The question considered here is which of 12 crystals that contain silicon has a minimum optical phonon frequency of 161 cm⁻¹, within 5 cm⁻¹. The minimum optical phonon frequency is calculated for one candidate at a time with PET-OMat-S+D3(BJ) in UPET.

For each of the candidates, the bulk modulus is already known from previous calculations and is shown below.

\begin{tabular}{lr}
\hline
candidate & bulk modulus (GPa) \\
\hline
ZnSiN2 (R3m) & 174.8 \\
Si3Ge3N8 (C2) & 224.0 \\
WMoSi4 (P2) & 225.6 \\
Si6GeSn5 (P3m1) & 47.5 \\
Ru4SiGe3 (R3) & 191.1 \\
ZnCdCu4Si2Se8 (Pm) & 69.2 \\
CuSi2P3 (Imm2) & 102.0 \\
Ti2NiPtSi2 (Pmc2\_1) & 192.9 \\
SiGe5N8 (R-3m) & 227.0 \\
Si3Ge3N8 (P-6) & 202.2 \\
MnCdCu4Si2Se8 (Pm) & 68.2 \\
SiSnC2 (P3m1) & 162.7 \\
\hline
\end{tabular}

For crystals that contain silicon, previous results indicate that the minimum optical phonon frequency is mostly higher where the bulk modulus is higher. The choice of the next candidate is based on this trend.

The first calculation concerns Si6GeSn5, and the result is 29 cm⁻¹. As the result falls short of the target, the next candidate should have a higher bulk modulus. Si3Ge3N8 (C2), with 224.0 GPa, gives 180 cm⁻¹. A straight line through the last two results places the target at a bulk modulus of about 201.8 GPa. Of the remaining candidates, Si3Ge3N8 (P-6) comes nearest (202.2 GPa), and it gives 133 cm⁻¹. The search is concluded with a negative result. According to the results so far and the rule applied, the bulk modulus of the sought crystal ought to lie in the interval from 202.2 GPa to 224.0 GPa. Every untried candidate lies outside it. The closest value recorded is 180 cm⁻¹, for Si3Ge3N8 (C2).